Using LDA in SIESTA, runs on Ga2In6Se5S3 (Pm) are made at several values of biaxial strain in the (001) plane until the band gap comes to 0.798 eV, within 0.020 eV. The accessible settings are limited to -2.4, -1.6, -0.8 and 0 %, and the answer is therefore confined to these values.

The first run, at 0 %, gave 0.473 eV. Since the first run already sat at the end of the range and fell short of the target, the only settings left to test are on the opposite side. Setting −0.8 % was taken next and gave 0.634 eV.

According to a linear estimate based on the last two runs, the target lies at about −1.61 %. The nearest possible setting is −1.6 %, and it gave 0.796 eV. The result agrees with the target of 0.798 eV within the tolerance, so no further runs are needed. The search took three runs.

The runs described above are listed below in the order in which they were carried out.

```
strain (%)	band gap (eV)
0	0.473
-0.8	0.634
-1.6	0.796
```